We look for the share of Si replaced by Hf that brings the volume per atom of SiO2 (rutile) to 9.688 Å³, allowing a deviation of 0.200 Å³. The runs are MACE-MPA-0 calculations carried out in MACE. Calculations are available only at 0, 25, 50, 75 and 100 %, so the answer has to be chosen from among these settings.

At 100 %, the first run gives a value of 12.737 Å³. We started at one end of the available settings, and the value there is too high. Only the settings on the opposite side can help, so the next run uses 75 % and yields 11.465 Å³. Taking the last two runs as points on a straight line puts the target at roughly 40 %. Running at 50 %, as near to that as the settings allow, gives 10.299 Å³.

The value moved the right way but not far enough. A run further on, at 0 %, gives 8.122 Å³. The linear estimate from the last two runs is about 36 %, so the next run is at the nearest available setting, 25 %. It gives 9.162 Å³. The search therefore stops without success. The results for 25 % and 50 %, two neighbouring settings, enclose 9.688 Å³, but neither is within the tolerance. We report 25 % as the closest, with 9.162 Å³, and note that a straight line between the two results reaches the target at about 37 %.

In order of execution, the runs just described are summarised below.

```
share replaced (%)	volume per atom (Å³)
100	12.737
75	11.465
50	10.299
0	8.122
25	9.162
```